At which strain along [110] under uniaxial stress does the volume per atom of ZnTe (zinc blende) reach 29.06 Å³, within 0.03 Å³? We answer this with calculations using PBE in VASP. One practical point before we go on: calculations can be done only at -4.5, -3, -1.5 and 0 %.

Our first run is at −1.5 %. It gives 29.30 Å³.
The current result is too high. We can use what we know, namely that stretching a crystal usually gives it more volume, to pick −3 % as the next setting. It gives 29.08 Å³.
This falls within the tolerance, so the search is finished.